# Screening crystals that contain molybdenum for a chosen formation energy

Goal: find, among 9 crystals that contain molybdenum, one with a formation energy of -0.3479 eV/atom (±0.0400 eV/atom). Each candidate is calculated in turn with PBEsol in VASP.

Each candidate's mean nearest-neighbour distance, from earlier calculations:

| candidate | structure | mean nearest-neighbour distance (Å) |
|---|---|---|
| HfMoCN | P4/mmm | 2.1761 |
| NbMoN2 | Pmm2 | 2.1877 |
| TiNbMoN3 | P3m1 | 2.1264 |
| TaWMoN3 | P-6 | 2.0552 |
| Ru3Mo | Pmmm | 2.6610 |
| MoS2O9 | P-3m1 | 1.6548 |
| WMo | I4_1/amd | 2.7231 |
| HfNbCr2Mo4 | P4/mmm | 2.6843 |
| Ta3WMoC5 | Imm2 | 2.1929 |

Going by past results for crystals that contain molybdenum, those with a larger mean nearest-neighbour distance mostly show a higher formation energy, and the candidate is chosen accordingly.

The first candidate is Ru3Mo, with a formation energy of 0.0764 eV/atom.

Too high. A smaller mean nearest-neighbour distance should help, so Ta3WMoC5 (2.1929 Å) comes next and yields -0.3458 eV/atom.

That is the one, so no further candidates need to be checked.